For SiGe2Sn (Cm), the biaxial strain in the (100) plane is adjusted until the mean nearest-neighbour distance comes to 2.493 Å, within 0.001 Å. The mean nearest-neighbour distance is calculated with GFN1-xTB in tblite. Runs are available only at -3, -2, -1 and 0 %.

The search starts at 0 %. The result is 2.501 Å.

The last result was too high. The next setting was chosen on the side indicated by a known effect. That effect is that stretching a crystal usually moves its atoms apart. With −1 %, the value is 2.493 Å.

This value lies close enough to the target of 2.493 Å. The search is complete.